## Finding the biaxial strain in the (001) plane that gives CuRh2Sn (Heusler) a desired minimum optical phonon frequency

This section seeks the biaxial strain in the (001) plane at which CuRh2Sn (Heusler) attains a minimum optical phonon frequency of 153.52 cm⁻¹, to within 0.90 cm⁻¹, using MACE-MPA-0 as implemented in MACE. Calculations are available only at 0, +1.2, +2.4 and +3.6 %, so the answer can be given only in terms of these settings.

The first run, at 0 %, gives 157.90 cm⁻¹.

With the first run at one end of the range producing a value that was too high, only settings lying on one side were left to examine. Of these, +2.4 % came next, and the result was 147.00 cm⁻¹.

A linear estimate from the two latest runs gives about +1.0 % for the target, and the nearest available setting, +1.2 %, produces 152.96 cm⁻¹.

No further calculation is required, as this result already lies within the tolerance.